The task: find the pressure at which Hf3Se5S (P3m1) has a density of 8.2 g/cm³, to within 0.1 g/cm³. Each run is a PBE+D3(BJ) calculation in VASP 6.6.1. The choice is limited to 0, 1, 2 and 4 GPa, the only settings at which runs can be made.

Start with 0 GPa: the result is 7.5 g/cm³. Because pressure raises the density, a value that is too low points to 1 GPa. That run gives 7.7 g/cm³. From the last two runs, a linear estimate puts the target at about 3.5 GPa. At 4 GPa, the nearest available setting, the result is 8.1 g/cm³. That is close enough to 8.2 g/cm³, so we stop.